Among 15 crystals that contain zinc, we look for one with a Young's modulus of 84 GPa, to within 7 GPa. Candidates are calculated one after another with PBEsol in VASP. Before the search, the formation energy of each candidate is known from previous calculations, as listed below.

| candidate | structure | formation energy (eV/atom) |
|---|---|---|
| MgZn3CdS5 | R3m | −0.8709 |
| LiZnPtSn | F-43m | −0.5322 |
| La2ZnO4 | I4/mmm | −2.8511 |
| Zn3BeS4 | P-43m | −0.8685 |
| Zn3Si2GeN6 | C2/m | −0.3192 |
| Mg3ZnF8 | Immm | −3.2508 |
| Mg2ZnHgS4 | I-42m | −0.9486 |
| Zn2HgSe3 | Imm2 | −0.5010 |
| Zn2TeSe | R3m | −0.5058 |
| CaZn2P2 | P-3m1 | −0.7128 |
| Zn4InAs3 | P4/mmm | −0.0274 |
| Ta2ZnO6 | P4_2/mnm | −2.6075 |
| ZnWS4 | P2/c | −0.3896 |
| Zn2Cd4Se3S3 | P3m1 | −0.5998 |
| Zn3CdO4 | Pmm2 | −1.3506 |

Among crystals that contain zinc, a higher formation energy mostly goes with a lower Young's modulus, as earlier results show. The search uses this to pick candidates. We start with La2ZnO4 and obtain 162 GPa. This is too high, so the next candidate has a higher formation energy: Zn3CdO4, at −1.3506 eV/atom. It gives 89 GPa. That meets the tolerance. The search ends here after two runs.